We look for the biaxial strain in the (001) plane that brings the density of Al2In4SbAs5 (Cm) to 5.12 g/cm³ within 0.01 g/cm³, using PET-OMat-S+D3(BJ) in UPET. Runs are possible at -1.5, -0.75, 0, +0.75 and +1.5 %, and at no other setting.

At +1.5 %, the first calculation yields 5.02 g/cm³. We know that stretching a crystal usually lowers its density. With the current value too low, this points to 0 %, which yields 5.09 g/cm³. A straight line through the last two runs reaches the target at about -0.64 %. The nearest available setting, -0.75 %, gives 5.12 g/cm³. That is close enough to the target 5.12 g/cm³, and the search ends. It takes three runs in total.